Screening crystals that contain sulfur for a target minimum direct gap

The task is to find, among 11 crystals that contain sulfur, one with a minimum direct gap of 1.566 eV, within 0.050 eV. Candidates are calculated one after another with optPBE-vdW in VASP 6.6.1. Earlier calculations provide the mean nearest-neighbour distance of all candidates, listed here.

```
candidate   structure  mean nearest-neighbour distance (Å)
CSO               R3m                               1.3058
Zn3Be2Se4S      I-4m2                               2.3537
Ag2C2SN2O          Pm                               1.4854
HgS            P3_221                               2.4197
ScGe2BiS5         R3m                               2.5890
SnS2            Fd-3m                               2.6131
Hf3SeS5            R3                               2.5736
Au2C2SN2O          Pm                               1.4635
ZnS          wurtzite                               2.3674
CuCSN          P6_3mc                               1.4825
ZnS              P3m1                               2.3673
```

The choice is guided by earlier results for crystals that contain sulfur, in which a larger mean nearest-neighbour distance mostly goes with a smaller minimum direct gap. Starting with ZnS (wurtzite), we obtain 2.019 eV. This is too high, so we move to a crystal with a larger mean nearest-neighbour distance: Hf3SeS5, with 2.5736 Å. It gives 1.531 eV. That is within the tolerance, so the search ends with this crystal.